## Selection by electronic permittivity from crystals that contain titanium

The task in this entry is to find, among 12 crystals that contain titanium, one whose electronic permittivity is 5.063 within 0.100. Each candidate is calculated separately with PBEsol in VASP.

From earlier calculations, the candidates have the band gaps shown here.

```
candidate,structure,band gap (eV)
Ti2GeO6,C222,3.748
TiGeO4,P-42_1m,1.444
BaTi2PbO6,R3m,2.277
TiGe2SnO6,P4mm,1.074
Cs2TiCl6,Fm-3m,2.231
Ti2GeO6,C2,3.815
BaSrHfTiO6,F-43m,2.435
ZrTiPb2O6,I4/m,2.038
Cs2TiAg2Se4,P4_2/mcm,1.228
Ti3GeN4O2,P1,2.228
TiSnO4,I4_1/amd,2.696
ZrHfTi2O8,Amm2,2.369
```

Earlier results for crystals that contain titanium show that those with a larger band gap mostly have a lower electronic permittivity, and I use this to guide the choice. TiGe2SnO6 comes first and gives 6.237. Too high. I therefore pick TiGeO4, whose band gap is larger at 1.444 eV, and obtain 6.204. To bring the value down I take ZrTiPb2O6, whose band gap of 2.038 eV is larger. It yields 7.588. This goes against the rule: ZrTiPb2O6 lies further from the target than before. So band gap alone does not settle the matter, and I continue. To bring the value down I take Ti2GeO6 (C2), whose band gap of 3.815 eV is larger. It yields 3.425. That is too low, so I turn to a crystal with a smaller band gap: TiSnO4, whose band gap is 2.696 eV. It gives 5.010. So this is the crystal the search was meant to find.